This search targets a change in volume per atom of -3.3 %, within 0.2 %, among 11 point defects in crystals that contain arsenic. Each candidate is calculated separately with r2SCAN in VASP.

Earlier calculations give the distance to the site's neighbours of each candidate:

| candidate | crystal structure | defect | mean distance to neighbours (Å) |
|---|---|---|---|
| Al2GaAs3 | P3m1 | S-doped, cell of 24 atoms | 2.467 |
| Mg3SbAs | Pm | Sn-doped, cell of 30 atoms | 2.899 |
| Al4Sb2AsP | R3m | Zn-doped, cell of 32 atoms | 2.483 |
| CaAs2O6 | P-31m | Si-doped, cell of 27 atoms | 1.784 |
| CdSiAs2 | I-42d | In-doped, cell of 32 atoms | 2.672 |
| Al4As3P | P-43m | Pb-doped, cell of 32 atoms | 2.744 |
| K3Ag3As2 | R-3m | Ge-doped, cell of 32 atoms | 2.580 |
| Al4InAs2P3 | Imm2 | Zn-doped, cell of 30 atoms | 2.397 |
| Al5GaAs3P3 | P3m1 | O-doped, cell of 36 atoms | 2.244 |
| Y4AsClO4 | P2/m | 12.5% N | 2.242 |
| GaAs | wurtzite | C-doped, cell of 36 atoms | 2.041 |

The choice of the next candidate follows a trend seen in earlier results for point defects in crystals that contain arsenic: a larger distance to the site's neighbours mostly accompanies a larger change in volume per atom. The search begins with Zn-doped Al4Sb2AsP. Its calculated change in volume per atom is -0.5 %. Since the value lies above the target, we choose C-doped GaAs, a crystal with a smaller distance to the site's neighbours (2.041 Å). It returns -3.3 %. No further candidates need to be examined, since this crystal meets the tolerance.